# Selecting a crystal with a target minimum direct gap from crystals that contain phosphorus

From 11 crystals that contain phosphorus, a crystal with a minimum direct gap of 0.991 eV, within 0.050 eV, was sought. Each candidate was calculated individually with LDA in GPAW. The geometries used here were taken from earlier relaxations with PBE.

The following table gives the mean atomic mass of each candidate, which was available beforehand.

| candidate | structure | mean atomic mass (u) |
|---|---|---|
| AlGa5As5P | Pm | 65 |
| Ga4AsP3 | P-43m | 56 |
| Al4GaAsP4 | Cm | 38 |
| Al4Sb2AsP | P-42m | 57 |
| Au2AsPO8 | C2 | 52 |
| AlGa4P5 | Imm2 | 46 |
| AlGa2As2P | Imm2 | 58 |
| NiP2 | C2/c | 40 |
| Al6As5P | P31m | 47 |
| AlIn3P4 | P-43m | 62 |
| AlP | zinc blende | 29 |

Earlier results for crystals that contain phosphorus had shown a tendency for those with a higher mean atomic mass to have a smaller minimum direct gap, and the search made use of this. For Al6As5P, the first crystal calculated, the result was 1.652 eV. As the last result was too high, the search moved to a higher mean atomic mass and took Al4Sb2AsP (57 u), giving 0.558 eV. According to a linear estimate, the target corresponded to a mean atomic mass of about 53 u. The next candidate was Au2AsPO8 (52 u), which gave 1.660 eV. A linear estimate from the two most recent results put the target near a mean atomic mass of 55 u. The closest remaining candidate was Ga4AsP3, with 56 u, which yielded 1.019 eV. This crystal met the requirement, and the search ended after four runs.